The density of Al5CuWMo (P4/mmm) should come to 6.78 g/cm³, within 0.02 g/cm³. Runs with PW91 in VASP search for the biaxial strain in the (001) plane that gives it. Calculations can be done at -1.6, -0.8, 0, +0.8 and +1.6 % and at no other settings.

The first run, at 0 %, gives 6.70 g/cm³. Because stretching a crystal usually lowers its density, a value that is too low points to −0.8 % as the next setting. It gives 6.79 g/cm³. The result is within tolerance, which ends the search after two runs. Interpolation between the runs puts exactly 6.78 g/cm³ at about −0.711 %.